### GaAl3As4 (Cm): band gap against shear strain between [001] and [010]

Question: at which shear strain between [001] and [010] does the band gap of GaAl3As4 (Cm) reach 1.13 eV, within 0.01 eV? We answer this with revPBE+D3(BJ) calculations in GPAW 26.7.0. The crystal structures were relaxed beforehand with r2SCAN. The list of possible settings is fixed: 0, +1.5, +3 and +4.5 %. Runs at other settings are not possible.

The search begins at +4.5 %, with a result of 1.02 eV. The opening run used one end of the settings. Its value is below what we want. Only the settings on one side can help now. With +3 %, the result is 1.07 eV.

From a linear estimate, the target lies at about +1.2 %. We pick +1.5 %, the nearest available setting, and get 1.13 eV. This matches 1.13 eV within the tolerance. No further runs are needed.